# Adjustment of biaxial strain in the (010) plane to reach a target density in CoNi4Si10 (Immm)

Calculations with PET-OMat-S in UPET are used to find the biaxial strain in the (010) plane at which the density of CoNi4Si10 (Immm) comes to 4.88 g/cm³, to within 0.01 g/cm³. Calculations are available only at -1, 0, +1 and +2 %.

A first calculation at 0 % yields 4.84 g/cm³. So far the result is too low. It is known that stretching a crystal usually lowers its density. The search therefore moves to -1 %, and the result there is 4.88 g/cm³. This satisfies the tolerance. The search therefore ends, having required two runs in total.